Which of 14 crystals that contain bromine has a maximum zone-centre phonon frequency without LO shift of 275 cm⁻¹, within 10 cm⁻¹? We calculated the maximum zone-centre phonon frequency without LO shift for one candidate at a time with SevenNet-0 in SevenNet. The table gives the mean nearest-neighbour distance of each candidate, taken from earlier calculations.

| candidate | structure | mean nearest-neighbour distance (Å) |
|---|---|---|
| Ba2Br2O | Cmmm | 2.966 |
| Cd3Br4F2 | I4/mmm | 2.458 |
| Ca2PbBr6 | P-3m1 | 3.095 |
| RbCdBr3 | P6_3/mmc | 3.023 |
| RbCdBr3 | P6_3mc | 3.023 |
| K2Au2I3Br3 | Fmm2 | 2.777 |
| Ag2SeBr6 | Fm-3m | 2.771 |
| BaSbBr | Fmmm | 3.113 |
| Tl2PBr | P4/mmm | 3.208 |
| CaMgAsBr | Pmm2 | 2.685 |
| Tl2BrF | P4/mmm | 3.144 |
| Cs2HgPbBr6 | P4/mmm | 3.093 |
| Na3BrCl2 | I4/mmm | 2.845 |
| Na6IBrO2 | P4/mmm | 2.517 |

Going by earlier results for crystals that contain bromine, candidates with a larger mean nearest-neighbour distance should mostly have a lower maximum zone-centre phonon frequency without LO shift, so the choice is made on that basis.

First up is Ag2SeBr6: its maximum zone-centre phonon frequency without LO shift comes out at 170 cm⁻¹.

That is too low, so next is a crystal with a smaller mean nearest-neighbour distance: Cd3Br4F2, at 2.458 Å. It gives 423 cm⁻¹.

The last two results, taken on a straight line, point to a mean nearest-neighbour distance near 2.641 Å. Next is CaMgAsBr, closest at 2.685 Å. It gives 270 cm⁻¹.

So this is the one, and the search is complete after three runs.